At which strain along [001] under uniaxial stress does the mean nearest-neighbour distance of TiSiGe (F222) reach 2.589 Å, within 0.003 Å? Calculations with PBE in CP2K are used to find out. The accessible settings are limited to -3, -2, -1 and 0 %.

Run one is made at 0 % and gives 2.605 Å. The value so far is too high. Since stretching a crystal usually moves its atoms apart, the next setting is -1 %. It gives 2.589 Å. The target was 2.589 Å. This result is within the tolerance, so no further run is needed.